Which of 12 crystals that contain lanthanum has a formation energy of -0.872 eV/atom, within 0.100 eV/atom? To find out, we calculate the formation energy with optB88-vdW in SIESTA for one candidate after another. We already have the mean nearest-neighbour distance of every candidate from earlier calculations. These values are:

| candidate | mean nearest-neighbour distance (Å) |
|---|---|
| LaAlO3 (R-3c) | 2.04 |
| La2TlCdAg4 (P4/mmm) | 3.11 |
| La2Cd3Pt3 (Amm2) | 2.92 |
| NaLaTa2O6 (Fm-3m) | 2.18 |
| KLaTi2O6 (Pmm2) | 2.10 |
| La2GaCo2As (Imm2) | 2.63 |
| LiLaZn4Ge4 (P4mm) | 2.65 |
| La2Hg3Pt3 (Amm2) | 2.94 |
| LaScNb2O8 (Cm) | 1.98 |
| BaSrLaRuO6 (R3) | 2.15 |
| La2GaNi2As (Imm2) | 2.67 |
| La2Zn3Pt3 (Amm2) | 2.74 |

The choice is guided by what earlier results show for crystals that contain lanthanum: where the mean nearest-neighbour distance is larger, the formation energy is mostly higher as well. The first candidate is La2TlCdAg4, whose formation energy comes out at -0.272 eV/atom. The result lies above the target, so the search moves to a smaller mean nearest-neighbour distance. La2Hg3Pt3, at 2.94 Å, gives -0.873 eV/atom. That matches the target of -0.872 eV/atom, so this crystal is the one sought.